At which biaxial strain in the (001) plane does the density of Al3GaIn2P2N4 (P1) reach 4.593 g/cm³, within 0.010 g/cm³? We answer this with PET-OMat-S+D3(BJ) calculations in UPET. The settings available for the runs are 0, +1.2, +2.4 and +3.6 %, and no others.

We start at 0 % and get 4.667 g/cm³. Because stretching a crystal usually lowers its density and the current value is too high, the next setting to try is +2.4 %. This yields 4.523 g/cm³. The linear estimate from the last two runs puts the target near +1.2 %. We run at +1.2 %, the closest setting available, and get 4.597 g/cm³. The value lies within the tolerance of the target, so no further runs are needed.